In this part I wanted to find out at which biaxial strain in the (001) plane the maximum zone-centre phonon frequency without LO shift of Zr4P4C (I4/mmm) reaches 401.9 cm⁻¹, within 1.0 cm⁻¹. To answer this I ran calculations with PBEsol in the unnamed plane-wave code. The settings available to me were -0.75, 0, +0.75 and +1.5 %, and no others.

I began with a run at 0 %, which gave 407.2 cm⁻¹. Since the result was too high and a single run did not show the direction, I ran a second calculation at +0.75 %, which gave 405.1 cm⁻¹.

The straight line through the two most recent points meets the target at about +1.89 %, so I chose +1.5 % as the nearest possible setting. This gave 402.2 cm⁻¹. Since this lies within the tolerance, I took it as the final result and stopped.